We are looking for a crystal with a bulk modulus of 193 GPa, give or take 4 GPa, among 11 crystals that contain aluminium. Each candidate is calculated in turn with PBE, using VASP. Values of formation energy already calculated for the candidates:

| candidate | formation energy (eV/atom) |
|---|---|
| Al4SbAs3 (P-43m) | −0.38 |
| Al2CuRh (Heusler) | −0.63 |
| TiAl5CoMo (P4/mmm) | −0.26 |
| Al3Ni2Rh (P4/mmm) | −0.79 |
| TiNbAl6 (Cmmm) | −0.42 |
| HfAl2PbO6 (P4/mmm) | −2.49 |
| HfAl2GeO6 (P4/mmm) | −2.38 |
| LuAl2BiO6 (R3) | −2.64 |
| Al3CoRh2 (P-3m1) | −0.90 |
| Al2CuAg (Pmm2) | −0.07 |
| Al2NiW (Heusler) | −0.02 |

For crystals that contain aluminium, earlier data show a lower bulk modulus mostly accompanying a higher formation energy. That trend informs which candidate comes next.

A first run on Al2CuAg returns a bulk modulus of 99 GPa. Since that is too low, HfAl2GeO6 is run next for its lower formation energy (−2.38 eV/atom). It gives 201 GPa. That is too high, so a crystal with a higher formation energy is next: Al3CoRh2, whose formation energy is −0.90 eV/atom. It gives 190 GPa. This is within tolerance, so the answer is Al3CoRh2, with 190 GPa against a target of 193 GPa. In all, three runs were needed.